Calculations with PBEsol in VASP are used to identify which of 13 crystals of space group C2/m reaches a formation energy of −0.5171 eV/atom, within 0.1000 eV/atom. The candidates are treated one at a time. The following table gives the mean nearest-neighbour distance for every candidate, taken from earlier calculations.

```
candidate,mean nearest-neighbour distance (Å)
YbEuMg4Bi4,2.98
Mg4HfSnO8,2.02
TiNbMo2,2.70
TaNb3V2C6,2.14
Zr2TiSnS8,2.49
Nb8Ag2O21,1.97
FeNiRu2,2.54
Ti2NbMoO8,1.97
Mg3Te2S,2.76
Y2Sc2AlN5,2.18
Ge8Se5S3,2.72
Ta5Ag3,2.69
TaPt2Te2Se4,2.58
```

For crystals of space group C2/m, earlier work suggests a general tendency: where the mean nearest-neighbour distance is larger, the formation energy is mostly higher as well. The search makes use of this. Calculated first, Mg3Te2S has a formation energy of −0.9778 eV/atom. Since the value is too low, the next candidate should have a larger mean nearest-neighbour distance. YbEuMg4Bi4, with 2.98 Å, gives −0.5888 eV/atom. This crystal fulfils the requirement, and no further candidates need to be examined.